At which shear strain between [001] and [110] does the mean nearest-neighbour distance of InP (zinc blende) come to 2.5245 Å, within 0.0008 Å? This is answered with calculations in LAMMPS, using Vashishta. The only settings that can be computed are 0, +1.8, +3.6 and +5.4 %.

At 0 %, the first run gives 2.5411 Å. With the starting setting at the edge of what is available and its result above the target, the search can only proceed in one direction. It moves to +3.6 %, where the calculation returns 2.5298 Å. By a linear estimate, the target lies at about +5.3 %. We take the nearest available setting, +5.4 %. The result is 2.5250 Å. The result lies within the tolerance. The search took three runs in total.